This page records a search among 12 crystals of four elements for a band gap of 3.158 eV, with a tolerance of 0.100 eV. Each candidate is calculated in turn with rev-vdW-DF2 in CP2K. The crystal structures were relaxed beforehand with PBEsol. The following table lists the candidates together with their mean atomic mass, known beforehand.

```
candidate   structure  mean atomic mass (u)
TaNbAs2P2          Cm                 80.94
AlGa2In3P6       P3m1                 58.06
KLiIBr            R3m                 63.21
Ta2Mo2AsP3         Cm                 90.21
LiBiTeSe       Pmn2_1                105.62
Mg2Sn3SeS4       Imm2                 61.20
LuAlGa2S6          R3                 53.38
Mg2Sn2SeS3         Pm                 57.65
Na2LiY3S6        C2/m                 42.67
ZnSnSbAs          R3m                 95.19
ZrHfTi2O8         I-4                 41.12
Zn5Cd2Te6S        R3m                 96.38
```

The choice is guided by earlier results for crystals of four elements, in which candidates with a higher mean atomic mass mostly have a smaller band gap. Starting with Zn5Cd2Te6S, the result is 0.192 eV. The value falls short of the target, which points to a lower mean atomic mass. The next candidate is Na2LiY3S6, with 42.67 u, giving 2.214 eV. This is below the target, so we move to a crystal with a lower mean atomic mass, namely ZrHfTi2O8 (41.12 u), which gives 3.159 eV. That matches the target of 3.158 eV, and the search stops after three runs.